Finding the strain along a shortest lattice vector under uniaxial stress at which InSe (single layer) has the desired film height

Calculations with PBE, run in CP2K, are used to find the strain along a shortest lattice vector under uniaxial stress that gives InSe (single layer) a film height of 3.384 Å within 0.004 Å. Calculations are possible at 0, +1, +2 and +4 % and at no other settings.

The initial run at 0 % gives a value of 3.404 Å. Since the first run was made at an extreme setting and returned a value that was too high, the search can continue in one direction only. The next run used +2 % and gave 3.365 Å. By a linear estimate from the last two runs, the target lies near +1.0 %. The closest available setting, +1 %, gives 3.385 Å. This agrees with the target of 3.384 Å within the tolerance. The search stops.